We seek the share of Si replaced by Sn for which the calculated lattice parameter c of SiO2 (P6_3/mmc) equals 9.09 Å within 0.08 Å. All runs use rigid-ion Morse in LAMMPS. Calculations are available only at the following settings: 0, 25, 50, 75 and 100 %.

The search starts at 0 %. The result there is 8.56 Å.

Since the first run sat at the end of the available range and fell short of the target, the remaining candidates all lie on one side. 50 % is taken next and yields 9.39 Å.

A straight line through the last two runs reaches the target at about 32 %. The nearest available setting is 25 %, which gives 9.12 Å.

This meets the target of 9.09 Å within the tolerance. The search is complete.